On the choice of biaxial strain in its plane that gives LaCeTe6 (single layer) a desired work function

This section follows a search for the biaxial strain in its plane that gives LaCeTe6 (single layer) a work function of 4.80 eV, within 0.01 eV, the work function being calculated with PBEsol in the unnamed code. The calculations, however, can be carried out only at the settings -0.5, 0, +0.5 and +1 %, and the answer must therefore be sought among these values.

The first run, at 0 %, gives 4.76 eV. Being too low, this calls for a change of setting, but its direction cannot be told from one run. A second run at -0.5 % gives 4.72 eV.

Taking the last two results as lying on a straight line gives an estimate of about +0.50 % for the target. The closest setting available is +0.5 %, where the calculation gives 4.80 eV. This lies within the tolerance, and the search ends here.

A complete record of the runs, listed in the order of their execution, is given in the table below.

| strain (%) | work function (eV) |
|---|---|
| 0 | 4.76 |
| -0.5 | 4.72 |
| 0.5 | 4.80 |